Search over pressure for a target minimum direct gap of CsF (rock salt)

Runs with PBEsol in GPAW 26.7.0 were carried out on CsF (rock salt) to find the pressure that gives a minimum direct gap of 5.37 eV, within 0.02 eV. Calculations can be carried out only at the following settings: 0, 2, 4 and 6 GPa.

A first run was made at 0 GPa, giving 5.63 eV. The first run used an extreme setting and gave too high a value. The search can therefore proceed in one direction only, and 2 GPa is selected next. The result is 5.50 eV.

A linear estimate from the last two runs places the target near 4.0 GPa. The closest available setting is 4 GPa, where 5.38 eV was obtained. The value is accepted, since it falls within the tolerance of the target. The search ends after three runs.